## Search for a prescribed formation energy among crystals of four elements

The target is a formation energy of -1.517 eV/atom within 0.090 eV/atom. Candidates are 11 crystals of four elements, calculated successively with PBEsol in VASP 6.6.1. From earlier calculations, the candidates have the following volumes per atom:

```
candidate           volume per atom (Å³)
TaNbPN (P1)                         13.3
Na2Mn2BiAs (P4mm)                   21.9
MgGeSbAs (P-4)                      27.6
SrCaSn2O6 (P4/mmm)                  13.2
Sc3CoB2C2 (Imm2)                    11.6
LaGaAu2O4 (C2/m)                    15.4
MnAu2GeS4 (I-42m)                   20.9
MgCdHg8Se10 (P3m1)                  28.7
Mn2BiSbO6 (R3)                      12.1
Y2CuAgO4 (P-6m2)                    15.6
HfZnSi2O7 (C2)                      11.5
```

For crystals of four elements, earlier results link a larger volume per atom mostly to a higher formation energy. This guides the selection.

1. First, SrCaSn2O6 is calculated: -2.248 eV/atom.
2. The value is too low. LaGaAu2O4, with a larger volume per atom (15.4 Å³), gives -1.602 eV/atom.

This is the crystal sought, found after two runs.